**Screening crystals of space group R3m for a target value of transverse speed of sound**

The task is to find one of 11 crystals of space group R3m whose transverse speed of sound is 3.3 km/s, within 0.1 km/s. The transverse speed of sound is obtained from calculations with PET-OMat-S in UPET, made for a single candidate at a time.

The volume per atom of each candidate is already known from earlier calculations and is listed in the following table.

\begin{tabular}{lr}
\hline
candidate & volume per atom (Å³) \\
\hline
Mn2TeS & 26.366 \\
HfWCN & 11.205 \\
Co2RhRu2 & 12.783 \\
LiAlS2 & 20.117 \\
CdSnAsP & 28.131 \\
TiTaSiC & 13.597 \\
Ge7Sn3 & 27.705 \\
Al3Ga4Sb7 & 30.102 \\
ZnHg3Se3S & 27.898 \\
Ti2Al2Cu & 15.915 \\
Ga3In4Sb7 & 33.773 \\
\hline
\end{tabular}

Earlier results for crystals of space group R3m show that those with a larger volume per atom mostly have a lower transverse speed of sound. This guides the choice among the candidates.

Taking TiTaSiC as the first candidate, we obtain a transverse speed of sound of 2.3 km/s.

As the last result is too low, we move to HfWCN, whose volume per atom is smaller at 11.205 Å³, and obtain 3.3 km/s.

The value lies within the tolerance, so this is the crystal the search was meant to find.